This search goes through 12 crystals of four elements to find one with a band gap of 2.35 eV, within 0.10 eV. The band gap is calculated with LDA in Quantum ESPRESSO, one candidate at a time. As a preparation step, all crystal structures were relaxed with PBEsol.

We already know the mean atomic mass of all candidates. It is listed below.

| candidate | structure | mean atomic mass (u) |
|---|---|---|
| KCr2TlF6 | Fm-3m | 46.1 |
| Sr2MgWO6 | I4/m | 47.9 |
| TaFePb2O6 | P4/mmm | 74.7 |
| LiScSeS | P-6m2 | 40.7 |
| Ni6Pt2Si3Ge | P3m1 | 74.9 |
| Sc2AlInN4 | Cm | 36.0 |
| CsKCd2Cl6 | Fm-3m | 61.0 |
| ScAlGa2O6 | R3 | 30.7 |
| CaMgTi2O6 | Imm2 | 25.6 |
| TiCoCuPt | P4mm | 91.4 |
| LaScAl2O6 | P-3m1 | 33.4 |
| RuWMoO9 | P4mm | 43.7 |

What do earlier results for crystals of four elements tell us? Mostly, a higher mean atomic mass goes together with a smaller band gap, and we will let this guide the choice.

First on the list is TiCoCuPt, which gives a band gap of 0.00 eV. Because the result is too low, we choose CsKCd2Cl6, whose mean atomic mass of 61.0 u is lower. Its result is 1.48 eV. From the last two results, a linear estimate points to a mean atomic mass of roughly 43.1 u. We try RuWMoO9, whose mean atomic mass of 43.7 u is nearest, and obtain 0.00 eV. Here RuWMoO9 breaks the rule of thumb, since its result lies further from the target. This shows that mean atomic mass is not everything, so we keep searching. Because the result is too low, we choose CaMgTi2O6, whose mean atomic mass of 25.6 u is lower. Its result is 2.36 eV. This is the crystal we were looking for, so the search is finished.